# Adjustment of biaxial strain in the (11-20) plane to reach a target mean nearest-neighbour distance in GeSiC2 (R3m)

Calculations with PBEsol in GPAW 26.7.0 are used to find the biaxial strain in the (11-20) plane at which the mean nearest-neighbour distance of GeSiC2 (R3m) comes to 1.913 Å, to within 0.001 Å. Calculations are available only at -1, -0.5, 0, +0.5 and +1 %.

Initially, a run is made at 0 %. It returns 1.908 Å.

The value obtained so far is too low. Since stretching a crystal usually moves its atoms apart, the next setting is +0.5 %, which gives 1.913 Å.

The value is thus close enough to the target of 1.913 Å, and the search concludes.